### Identification of a crystal with a given density of states near the Fermi level among crystals of space group Cmmm

Among 8 crystals of space group Cmmm, one is sought whose density of states near the Fermi level equals 0.86 states/eV per atom to within 0.02 states/eV per atom. Candidates are calculated in turn with vdW-DF, using SIESTA. The crystal structures had previously been relaxed with PBE, and these calculations were made on the relaxed structures. The mean atomic mass is already known for each candidate and is listed below:

```
candidate,mean atomic mass (u)
TaGaSe4,94
NbMoSe4,84
TaCrSe4,91
TaFeSe4,92
TaW,182
VMoSe4,77
TaVSe4,91
PtMoSe4,101
```

The choice follows a trend seen in earlier results for crystals of space group Cmmm, in which a higher mean atomic mass mostly goes with a lower density of states near the Fermi level.

1. The first candidate is TaGaSe4, for which the density of states near the Fermi level comes out as 0.19 states/eV per atom.
2. A lower mean atomic mass is called for, as the last value was too low. For VMoSe4, with a mean atomic mass of 77 u, the calculation gives 0.90 states/eV per atom.
3. A straight line through the last two results places the target at a mean atomic mass of about 78 u. Of the remaining candidates, NbMoSe4 comes nearest (84 u), and it gives 0.79 states/eV per atom.

The search ends without a match. From the results so far and the rule that guided the search, the wanted crystal should have a mean atomic mass between 77 u and 84 u. None of the untried candidates falls in that range. The closest result was that of VMoSe4, at 0.90 states/eV per atom.